Solution sheet: Debye temperature of crystals of space group R3m

The candidates are 13 crystals of space group R3m. The goal is a Debye temperature of 377.7 K, within 9.0 K. We calculate the Debye temperature of one candidate after another, with PET-OMat-S in UPET.

Each candidate's mean atomic mass is known in advance. It is given below.

<table>
<tr><th>candidate</th><th>mean atomic mass (u)</th></tr>
<tr><td>ZnSiAsP</td><td>49.8</td></tr>
<tr><td>In4CdP4S</td><td>72.8</td></tr>
<tr><td>Hf2Nb2N3</td><td>83.5</td></tr>
<tr><td>ScAl2GaN4</td><td>28.1</td></tr>
<tr><td>Zn5TeSeS3</td><td>63.0</td></tr>
<tr><td>In5Sb2As2P</td><td>99.8</td></tr>
<tr><td>Zn2NiAuGe2</td><td>88.6</td></tr>
<tr><td>CdSnSb2</td><td>118.7</td></tr>
<tr><td>AlCoCu2</td><td>53.3</td></tr>
<tr><td>MgCu3HgS5</td><td>57.6</td></tr>
<tr><td>AlGa3InP5</td><td>50.6</td></tr>
<tr><td>Mg4Hg4Se3S5</td><td>81.0</td></tr>
<tr><td>Ga3In4P7</td><td>63.2</td></tr>
</table>

Earlier results for crystals of space group R3m show that a higher mean atomic mass mostly goes with a lower Debye temperature. We use this to choose. Start with AlGa3InP5. The result is 398.2 K. The value is too high. A higher mean atomic mass should help, so we try AlCoCu2 (53.3 u). It gives 383.3 K. The result meets 377.7 K. This is the crystal we sought, found after two runs.